## Finding the biaxial strain in the (001) plane that gives Si5Ge4PbC2 (Cm) the volume per atom we want

Our task is to find the biaxial strain in the (001) plane at which Si5Ge4PbC2 (Cm) has a volume per atom of 18.94 Å³, within 0.02 Å³. We shall do this by running r2SCAN calculations in VASP. You cannot pick any setting you like, though. A run can be carried out at 0, +0.5, +1 and +1.5 % only.

Our first calculation is at 0 %. The result is 18.66 Å³. So far the value is too low. Since stretching a crystal usually gives it more volume, the next setting to try is +0.5 %, which gives 18.81 Å³. The last two runs define a straight line, which crosses the target near +0.93 %. The closest setting on offer is +1 %. It gives 18.95 Å³. The result is close enough to the target value of 18.94 Å³, so no further runs are needed.